The mean nearest-neighbour distance of SrAg2Si2 (I4/mmm) depends on the biaxial strain in the (001) plane, and the task is to find the setting at which it equals 2.6691 Å within 0.0020 Å. All calculations use optB88-vdW in CP2K. The calculations are possible at the settings -2, -1, 0, +1 and +2 % and at no others.

At 0 %, the first run gives a value of 2.6620 Å.

So far the value is too low. Since stretching a crystal usually moves its atoms apart, the next setting should lie on the side that corrects this, and +1 % was chosen. It gave 2.6705 Å.

With this result the target of 2.6691 Å is met within the tolerance, and the search ends.